We look for the share of Ag replaced by Sb at which Ag (fcc) has a lattice parameter a of 4.17 Å, within 0.03 Å, using PBE in the unnamed code. Keep in mind that runs can be done only at 0, 25, 75 and 100 %.

Starting at 25 %, we get 4.29 Å. We are above the target and cannot yet tell which way to move, so we run at 0 %. The result is 4.15 Å. This result is close enough to 4.17 Å, so we stop here.